### Screening crystals of four elements by formation energy

Question: which of 12 crystals of four elements reaches a formation energy of -0.5036 eV/atom, within 0.0400 eV/atom? I answer it one calculation at a time, with PBE in CP2K 2026.2.

Known mean atomic mass for all candidates:

```
candidate           mean atomic mass (u)
Ta2Nb2WGe5 (R-3m)                    109
Li4Hf2TaV (Pmm2)                      77
AlGa2Bi2N5 (I-4m2)                    65
Mg2HfTiO6 (R3m)                       37
HfCo2WSi2 (Pmc2_1)                    89
Li3Cd3Ag6Sn4 (Cm)                     93
Ti3Nb3Al2C4 (P3m1)                    44
Ta2RuCN2 (Cm)                         84
Li2Pd3SeO8 (R-3m)                     39
ZnPbTeS (Pmmn)                       108
CoPtSi2Ge2 (R-3m)                     76
Zr2TiNbSi4 (Pmmm)                     54
```

I rely on a trend seen in earlier results for crystals of four elements: a higher mean atomic mass usually means a higher formation energy.

1. I start with AlGa2Bi2N5. Its formation energy comes out at 0.1252 eV/atom.
2. Too high. Moving to a lower mean atomic mass, the next choice is Ti3Nb3Al2C4 (44 u), which yields -0.7368 eV/atom.
3. The last two results, joined by a straight line, point to a mean atomic mass of about 50 u. I pick Zr2TiNbSi4, at 54 u, and get -0.4799 eV/atom.

So this is the one, and I stop here.